**Matching a target net spin moment per atom within a set of crystals that contain iron**

We search 12 crystals that contain iron for a net spin moment per atom of 1.55 μB, within 0.05 μB, and calculate the net spin moment per atom for one candidate at a time with PBE in FLEUR. For the geometry, we rely on a prior relaxation with PBEsol. Each candidate's density of states near the Fermi level is known from earlier calculations. The values are as follows.

\begin{tabular}{lrr}
\hline
candidate & structure & DOS within 0.2 eV of the Fermi level (states/eV per atom) \\
\hline
CaTaFe4 & F-43m & 0.73 \\
MnFePt6 & P4/mmm & 0.80 \\
FeCoNiPt & Pmm2 & 1.00 \\
Fe2Pd & C2/c & 0.88 \\
FePbO3 & cubic perovskite & 0.29 \\
MnFeB8 & P2/m & 0.19 \\
FeCo2Pd & P-6m2 & 1.09 \\
NbFeCoSi & F-43m & 0.31 \\
MnFeNiPd & P4mm & 0.68 \\
TmInFe2 & Heusler & 2.22 \\
MnFe4Pt5 & P2/m & 0.74 \\
Fe2CoPt & Cmcm & 0.77 \\
\hline
\end{tabular}

Earlier results show a trend for crystals that contain iron. When their density of states near the Fermi level is higher, their net spin moment per atom is mostly larger as well, so I let this guide the choice.

1. We begin the search with FePbO3. Its net spin moment per atom comes out as 0.69 μB.
2. With the result below the target, we turn to a higher density of states near the Fermi level. The candidate FeCo2Pd has a density of states near the Fermi level of 1.09 states/eV per atom and gives 1.55 μB.

The search stops here, after two runs, because this crystal meets the target closely enough.